The strain along [010] under uniaxial stress at which the minimum direct gap of ScAlGaInO6 (Cm) attains 2.52 eV, to within 0.01 eV, is to be determined. For this purpose, calculations are carried out with LDA using GPAW. Relaxation of the crystal structures had been carried out with PBEsol before the present calculations were made. The settings open to calculation are restricted to -1.5, 0, +1.5 and +3 %.

A value of 2.46 eV results from the first run, at 0 %. This falls short of the target, but one run alone does not reveal how the value responds to the setting. A second run at +1.5 % gives 2.40 eV. From a straight line through the two most recent results, the target is expected at about -1.5 %. At -1.5 %, the closest setting available, 2.52 eV is obtained. With this result the target of 2.52 eV is reached within the tolerance, and the search is ended.